## Finding the strain along [001] under uniaxial stress that gives AlTlF4 (P4/mmm) a chosen density

Let's find the strain along [001] under uniaxial stress at which the density of AlTlF4 (P4/mmm) hits 6.250 g/cm³, within 0.010 g/cm³. We use Quantum ESPRESSO with LDA for each run. Keep in mind that runs are possible only at -1.5, 0, +1.5 and +3 %, and at no other setting.

A first run at 0 % gives 6.387 g/cm³.

The value so far is too high. We know that stretching a crystal usually lowers its density, so the next setting should be on the side this points to. That is +3 %, and it gives 6.257 g/cm³.

Close enough, so no further runs are needed.